**Locating a chosen Grüneisen parameter among crystals that contain arsenic**

Among 10 crystals that contain arsenic, we look for one whose Grüneisen parameter comes to 0.704, allowing 0.040. The Grüneisen parameter is obtained with PBEsol in VASP, candidate by candidate. For every candidate the formation energy is already known from earlier calculations. The table below collects these values.

```
candidate,structure,formation energy (eV/atom)
La4SbAs3,Pm-3m,-1.433
NaFeAs,P4/nmm,-0.304
AlIn2Sb2As,I-4m2,-0.115
CdGeAs2,I-42d,-0.050
Mg6BiAs3,Cm,-0.490
Ga2SbAs,R3m,-0.184
AlGa2SbAs2,I-4m2,-0.263
PdAs2,Pa-3,-0.358
CaAuAs,half-Heusler,-0.724
Al2GaSb2As,I-4m2,-0.192
```

Within crystals that contain arsenic, earlier results show the Grüneisen parameter mostly falling as the formation energy rises, so that a higher formation energy points to a smaller Grüneisen parameter. This guides the selection.

The first candidate is La4SbAs3, whose Grüneisen parameter comes out at 1.537. Being too high, the value points to a higher formation energy. Accordingly, AlGa2SbAs2 (-0.263 eV/atom) is calculated next, giving 0.663. A linear estimate from the two latest results places the target near a formation energy of -0.318 eV/atom. Among the remaining candidates, NaFeAs (-0.304 eV/atom) is closest, and its result is 0.977. No further candidate remains whose formation energy lies between -0.304 eV/atom and -0.263 eV/atom, the range in which the results so far and the rule of the search locate a crystal with 0.704. The best approach to it was made by AlGa2SbAs2, at 0.663, and the search is concluded.